### Choosing the pressure that gives ScAlN2 (R3m) a target lattice parameter c

For ScAlN2 (R3m), we look for the pressure at which the lattice parameter c comes to 15.91 Å, allowing a deviation of 0.02 Å. Each run uses PET-OMat-S in UPET. Calculations are available only at the following settings: 0, 4, 8 and 16 GPa.

To start, we try 0 GPa, which gives 16.31 Å. Recall that pressure usually shortens the lattice parameters. The value so far being too high, the next run takes 4 GPa, and the result is 16.20 Å. The linear estimate from the last two runs is about 14.5 GPa. Taking the nearest setting, 16 GPa, we find 15.91 Å. This is within the tolerance, so the search ends.